At what biaxial strain in the (001) plane does the mean nearest-neighbour distance of In4BP5 (Cm) come to 2.304 Å, within a tolerance of 0.001 Å? This is settled by calculations at the PET-OMAD-S level in UPET 0.3.1. Calculations are, however, available only at -2, -1, 0, +1 and +2 %, so the answer must be drawn from these settings alone.

Starting at +2 %, one obtains 2.333 Å. It is known that stretching a crystal usually moves its atoms apart. As the result obtained so far is too high, the search moves accordingly to 0 %, where the value is 2.319 Å. Drawing a straight line through the two most recent results, one expects the target at roughly -2.1 %. At -2 %, the nearest available setting, the value is 2.304 Å. As this is within the tolerance of the target, the search is complete, having required three runs in all.

The calculations just described are summarised, run by run and in the order performed, in the following table.

```
strain (%)  mean nearest-neighbour distance (Å)
2                                         2.333
0                                         2.319
-2                                        2.304
```